Here the aim is to find, among 11 crystals that contain tellurium, one with an elastic constant C13 of 37 GPa, within 1 GPa. The calculations use Stillinger-Weber in LAMMPS and cover one candidate at a time. The table below lists the volume per atom of each candidate. These values come from earlier calculations.

```
candidate,volume per atom (Å³)
Hg6TeSe3S2 (P3m1),27.871
Zn3Te2S (P3m1),25.493
ZnCd3TeSe3 (P3m1),27.873
Cd4TeS3 (P3m1),26.872
Cd2TeS (I-42d),29.074
Zn4TeSe3 (R3m),24.297
Zn4Hg2Te3Se3 (P3m1),27.038
Zn3Hg3Te5S (P3m1),29.146
ZnCd3Te2Se2 (P3m1),29.342
ZnCd4Te3S2 (R3m),28.976
Hg5Te3Se2 (R3m),31.395
```

Earlier work on crystals that contain tellurium gives a rule. A larger volume per atom mostly means a lower elastic constant C13. The search follows this rule.

1. The search begins with Hg5Te3Se2, which gives 33 GPa.
2. This is too low. So the next candidate should have a smaller volume per atom. It is Zn3Hg3Te5S, with a volume per atom of 29.146 Å³. It gives 37 GPa.

This is the crystal that was looked for. The search ends here.